# A search over strain along [0001] under uniaxial stress for a target mean nearest-neighbour distance in AuSn (NiAs type)

This protocol describes a search for the strain along [0001] under uniaxial stress at which the mean nearest-neighbour distance of AuSn (NiAs type) equals 2.800 Å within 0.001 Å. All runs use PBEsol in the unnamed code. Keep in mind that calculations are possible at -1, -0.5, 0, +0.5 and +1 % and at no other settings.

We start at +1 % and obtain 2.828 Å. Known from physics: stretching a crystal usually moves its atoms apart. With the current value too high, the search moves to 0 % and obtains 2.814 Å. A straight line through the two latest points gives about −1.00 %. We run the nearest available setting, −1 %, and get 2.800 Å. Since this value is within the tolerance, we stop here, after three runs.